The target is a lattice parameter c of 11.409 Å for NbP (I4_1md), within 0.003 Å. I varied the share of Nb replaced by Ta and calculated each setting with PET-OMat-S in UPET 0.3.1. At the moment the only settings I can compute are 0, 25, 50, 75 and 100 %.

I started at 75 %. That gives 11.417 Å. The value is above the target. With a single run the direction is unclear, so I tried 50 %. That gives 11.429 Å. The linear estimate from the last two runs is about 92 %. I used 100 %, the closest setting, and got 11.409 Å. This one is within the tolerance. The search is finished.

For reference, this is the full list of runs in order.

```json
[
  {"share replaced (%)": 75, "c (Å)": 11.417},
  {"share replaced (%)": 50, "c (Å)": 11.429},
  {"share replaced (%)": 100, "c (Å)": 11.409}
]
```